The formation energy of 9 crystals that contain chromium is not yet known. One with -1.21 eV/atom, within 0.08 eV/atom, is wanted. They are calculated one at a time with PBEsol in Quantum ESPRESSO.

Known beforehand is the mean atomic mass of every candidate:

| candidate | structure | mean atomic mass (u) |
|---|---|---|
| MgCrO2 | R-3m | 27.07 |
| Cr2RuMoN4 | Pmm2 | 44.63 |
| TiCrAsC | R3m | 46.70 |
| Ta2CrN3 | P-6 | 75.99 |
| LiCrPO4 | I-4 | 21.99 |
| CrCoCu | Imm2 | 58.16 |
| ZrCrN2 | P-3m1 | 42.81 |
| CrFeTe2 | P-3m1 | 90.76 |
| Ta2CrSi6 | C222 | 64.71 |

Among crystals that contain chromium, those with a higher mean atomic mass mostly have a higher formation energy. Earlier results show this. The search uses it. First comes LiCrPO4, with a formation energy of -2.05 eV/atom. Since this falls short of the target, the search moves to a higher mean atomic mass. Cr2RuMoN4 has 44.63 u and gives -0.33 eV/atom. A straight line through the last two results reaches the target at a mean atomic mass near 33.05 u. The closest candidate still left is MgCrO2 (27.07 u), which gives -1.86 eV/atom. The result lies below the target. Next is ZrCrN2, with a higher mean atomic mass of 42.81 u. It gives -1.02 eV/atom. After four runs, the search stops here. The wanted crystal should have a mean atomic mass from 27.07 u to 42.81 u. This follows from the results so far and the search rule. No remaining candidate lies in that window. The closest result was for ZrCrN2, with -1.02 eV/atom.